Calculations with EAM in LAMMPS 22 Jul 2025 seek the strain along [010] under uniaxial stress at which the mean nearest-neighbour distance of AgMo4 (Fmmm) equals 2.7214 Å, within 0.0008 Å. Runs can be made at -1.5, 0, +1.5 and +3 % only.

The first run is made at 0 %. The result is 2.7155 Å. The value is below the target. The direction is not yet known, so a second run follows at +1.5 %. The result is 2.7102 Å.

By a linear estimate, the target lies at about -1.7 %. The run is made at -1.5 %, the nearest possible setting. It yields 2.7214 Å. This is within the tolerance, and the search ended.